Searching crystals of two elements for a given elastic constant C11

For 10 crystals of two elements I look for an elastic constant C11 of 153.0 GPa, allowing 10.0 GPa. The elastic constant C11 is calculated in VASP with r2SCAN+rVV10, one candidate after another.

For each candidate, the table gives its volume per atom from earlier calculations.

| candidate | volume per atom (Å³) |
|---|---|
| YN (rock salt) | 14.6 |
| AlRu (CsCl type) | 13.2 |
| Si7Sn (I-42m) | 21.6 |
| Ag3Pd (P-6m2) | 16.4 |
| TiN (rock salt) | 9.5 |
| MoSi2 (P6_222) | 13.3 |
| YB6 (Pm-3m) | 9.7 |
| GaN (zinc blende) | 11.4 |
| TaSi2 (I4/mmm) | 14.5 |
| ScN (rock salt) | 11.4 |

Earlier results for crystals of two elements show that those with a larger volume per atom mostly have a lower elastic constant C11, and I use this to guide the choice.

Beginning with YN, I get 345.7 GPa.

The value exceeds the target. Next comes Si7Sn, with a larger volume per atom of 21.6 Å³, and it gives 150.7 GPa.

With this result the crystal matches the target, and I stop.